We sought the strain along [111] under uniaxial stress at which the volume per atom of YPtBi (half-Heusler) reaches 25.75 Å³, within 0.02 Å³, using optB88-vdW calculations in SIESTA. Runs can be carried out only at -2, -1, 0, +1 and +2 %, with no intermediate settings.

We began at 0 %, which yields 25.70 Å³. So far the value is too low. It is known that stretching a crystal usually gives it more volume, and the search therefore continues with +1 %, for which we obtain 25.79 Å³. The target of 25.75 Å³ lies between the results for the neighbouring settings 0 % and +1 %, but neither result is within the tolerance. The closer of the two is +1 %, with 25.79 Å³, and a straight line between the two results reaches the target at about +0.6 %.